Among 9 crystals of space group P4/nmm, we seek one with a density of states near the Fermi level of 0.380 states/eV per atom within 0.030 states/eV per atom. The calculations use LDA as implemented in SIESTA, one candidate at a time.

The following table lists the volume per atom of every candidate from earlier calculations.

| candidate | volume per atom (Å³) |
|---|---|
| CuSnO2 | 13.394 |
| TiVC | 11.162 |
| CoSe | 16.099 |
| Sb2PClO | 19.938 |
| Sb2PBrO | 21.356 |
| RhRu | 13.245 |
| Sb2POF | 16.832 |
| MnS | 15.496 |
| TaNbN | 12.651 |

Among crystals of space group P4/nmm, those with a larger volume per atom mostly have a lower density of states near the Fermi level, according to earlier results. The search uses this trend.

We compute TaNbN first and obtain 0.546 states/eV per atom. The value lies above the target, so we move to a larger volume per atom. CuSnO2 has 13.394 Å³ and gives 0.386 states/eV per atom. The target, 0.380 states/eV per atom, is thus met by this crystal. In total the search took two runs.